Which of the crystals that contain sulfur has the wanted band gap?

The goal here is to find, among 11 crystals that contain sulfur, a crystal with a band gap of 0.775 eV, within 0.050 eV. Each candidate is calculated separately with WC in Elk. Note the two steps: the structures were relaxed with r2SCAN, and the properties were calculated afterwards with a different method.

We already have the mean atomic mass for all candidates, as listed below.

```
candidate	structure	mean atomic mass (u)
Cd4Se3S	P-43m	89.83
YCuS2	P-4m2	54.14
Cd4SeS3	P-43m	78.10
ScRhS	half-Heusler	59.98
Hf2SN2	P-3m1	83.41
Zn3CdS4	P-43m	54.60
Cd2Hg2TeSeS2	Amm2	112.09
MgS2	R-3m	29.48
Hg5SeS4	I-4m2	121.02
CdS	wurtzite	72.23
ZnCd3S4	P-43m	66.36
```

For crystals that contain sulfur, a higher mean atomic mass has mostly gone together with a smaller band gap in earlier results, and this helps us decide which candidate to try.

We begin with Hg5SeS4. Its band gap comes out as 0.000 eV. The value lies below the target. We therefore choose a crystal with a lower mean atomic mass, namely Hf2SN2 (83.41 u), which gives 0.790 eV. Since this is close enough to 0.775 eV, we have found the crystal and stop here after two runs.